**Search for a specified bulk modulus in crystals that contain zirconium**

Which of 13 crystals that contain zirconium has a bulk modulus of 84 GPa, within 5 GPa? We answer this by calculating the bulk modulus of one candidate after another with PET-OMAD-S in UPET. Earlier calculations give the formation energy for every candidate, as listed in the following table.

<table>
<tr><th>candidate</th><th>structure</th><th>formation energy (eV/atom)</th></tr>
<tr><td>ZrPt3</td><td>Cu3Au type</td><td>-1.05</td></tr>
<tr><td>ZrPt</td><td>Cmcm</td><td>-1.09</td></tr>
<tr><td>Zr3Ge3N8</td><td>R-3m</td><td>-0.75</td></tr>
<tr><td>Zr3HfAlN3</td><td>P-6m2</td><td>-1.61</td></tr>
<tr><td>ZrHf3N4</td><td>P-6m2</td><td>-1.92</td></tr>
<tr><td>ZrSi5Ge5C</td><td>Cm</td><td>0.05</td></tr>
<tr><td>CaZrPN</td><td>R3m</td><td>-1.38</td></tr>
<tr><td>ZrW2</td><td>cubic Laves</td><td>-0.13</td></tr>
<tr><td>ZrTa2N3</td><td>P-3m1</td><td>-1.40</td></tr>
<tr><td>ZrHf2TiSi4</td><td>Pm</td><td>-0.91</td></tr>
<tr><td>ZrHf2BC2</td><td>P3m1</td><td>-0.79</td></tr>
<tr><td>ZrTiSi2</td><td>P-6m2</td><td>-0.71</td></tr>
<tr><td>Zr2HfN3</td><td>Immm</td><td>-1.97</td></tr>
</table>

The choice of candidates follows a trend from earlier results for crystals that contain zirconium: a higher formation energy mostly comes with a lower bulk modulus.

The first candidate is CaZrPN, with a calculated bulk modulus of 117 GPa.

The value is too high. We therefore turn to ZrPt3, whose formation energy is higher at -1.05 eV/atom, and obtain 219 GPa.

Against the rule of thumb, ZrPt3 leads away from the target, indicating that the formation energy alone does not decide the result. We continue the search. Being above the target, the result calls for a higher formation energy. The next candidate, ZrW2 at -0.13 eV/atom, gives 209 GPa.

Since the result exceeds the target, the next candidate has a higher formation energy. This is ZrSi5Ge5C (0.05 eV/atom), which gives 86 GPa.

The search is thus complete after four runs, with this crystal as the result.